## GaSb (wurtzite): reaching a target density by varying the strain along [11-20] under uniaxial stress

For GaSb (wurtzite), the strain along [11-20] under uniaxial stress is changed until the density comes to 5.41 g/cm³, within 0.01 g/cm³. Method: SevenNet-l3i5. Program: SevenNet 0.13.0. Runs are available only at -2.4, -1.2, 0, +1.2 and +2.4 %.

At 0 %, the first run gives 5.34 g/cm³.

The value so far is too low. Since stretching a crystal usually lowers its density, the next setting is -1.2 %. It gives 5.37 g/cm³.

The last two runs, joined by a straight line, point to about -2.8 %. The closest available setting is -2.4 %, which gives 5.41 g/cm³.

This is within the tolerance. The search ends.